I search for the share of Se replaced by S that brings the bulk modulus of InCuSe2 (I-42d) to 53.7 GPa ± 0.5 GPa, calculating with PET-OMat-S in UPET 0.3.1. Available settings: 0, 25, 50, 75 and 100 %. Calculations at other settings are not possible.

Starting at 25 %, I get 55.8 GPa. The value is above the target. To find the direction, I run a second point at 75 %, which gives 61.2 GPa.

Drawing a straight line through the last two results puts the target near 6 %. At 0 %, the nearest setting, I obtain 53.8 GPa. This meets the target within the tolerance, which ends the search after three runs.